## Target minimum direct gap for Zn3GaInO6 (R3m): search over the pressure

Sought is the pressure at which Zn3GaInO6 (R3m) has a minimum direct gap of 1.468 eV (within 0.009 eV). Calculations with r2SCAN+rVV10 in VASP are used for this. The calculations were done on structures that had previously been relaxed with PBEsol. Only the settings 0, 3, 6 and 12 GPa can be used for the runs.

First, 12 GPa is tried. This gives 1.653 eV. Too high a value was returned by the first run, made at an extreme setting. This left settings on a single side, of which 3 GPa was taken next. It gave 1.519 eV.

Linear estimation from the last two runs points to about -0.4 GPa, so 0 GPa is used as the nearest setting. This yields 1.467 eV. This result is accepted, as it falls within the tolerance of the target. The search required three runs.